Locating a prescribed volume per atom within crystals that contain zinc

Among 10 crystals that contain zinc, the search looks for a volume per atom of 13.0 Å³, allowing 0.6 Å³. Each candidate is calculated separately with SCAN in GPAW 26.7.0. Known beforehand for all candidates is the mean atomic mass, given here:

```
candidate	structure	mean atomic mass (u)
ZnTe	rock salt	96.5
ZnHgSe2	P-4m2	106.0
CdZnS2	P3m1	60.5
ZnTe	P6_222	96.5
ZnO	rock salt	40.7
NaZn2CuH6	Fm-3m	22.3
LiZn2Pt	Heusler	83.2
Ca3ZnO4	Pm-3m	31.2
ZnO	zinc blende	40.7
Zn4SeS3	P-43m	54.6
```

For crystals that contain zinc, earlier results link a higher mean atomic mass to a larger volume per atom in most cases. Candidates are chosen with this in mind.

1. First, ZnTe (rock salt) is calculated. Result: 22.9 Å³.
2. Since the value is above the target, the search moves to a lower mean atomic mass. Zn4SeS3, at 54.6 u, yields 20.1 Å³.
3. Above target, so the next candidate is NaZn2CuH6, with a lower mean atomic mass of 22.3 u. It gives 8.9 Å³.
4. Fitting a straight line to the last two points places the target near a mean atomic mass of 34.1 u. Ca3ZnO4, with 31.2 u, is nearest among those left and yields 12.8 Å³.

The search ends with this crystal.